### Looking through crystals of space group P-4m2 for a given longitudinal speed of sound

Of 11 crystals of space group P-4m2, I want the one whose longitudinal speed of sound is 5.017 km/s, within 0.060 km/s. Calculations with r2SCAN in the unnamed code are done for one candidate at a time. Here is the mean atomic mass of each candidate, known beforehand.

```
candidate    mean atomic mass (u)
Ga3CuAs2Se2                  72.6
GaInSb2                     107.0
Ga2SbAs                      84.0
In2SbAs                     106.6
Lu2O3                        79.6
CuInS2                       60.6
Al2SbAs                      62.7
Cd2SeO                       79.9
Sc2PdPtSb2                  105.8
Y2O3                         45.2
HgCdTe2                     142.1
```

For crystals of space group P-4m2, earlier results suggest that a higher mean atomic mass mostly goes with a lower longitudinal speed of sound, and the choice of candidates follows this.

I start with HgCdTe2, which gives 2.966 km/s. That is too low, so the next candidate should have a lower mean atomic mass: Lu2O3, with 79.6 u. It gives 4.623 km/s. A straight line through the last two results puts the target at a mean atomic mass of about 64.7 u. Of those left, Al2SbAs comes nearest (62.7 u). It gives 5.359 km/s. The last two results, on a straight line, call for a mean atomic mass near 70.6 u. Ga3CuAs2Se2 comes closest with 72.6 u and gives 4.756 km/s. Summary after four runs: the search found no crystal. With 5.017 km/s as the target, the search rule and the results in hand place the wanted mean atomic mass between 62.7 u and 72.6 u, and no remaining candidate has a value there. The closest result was 4.756 km/s, for Ga3CuAs2Se2.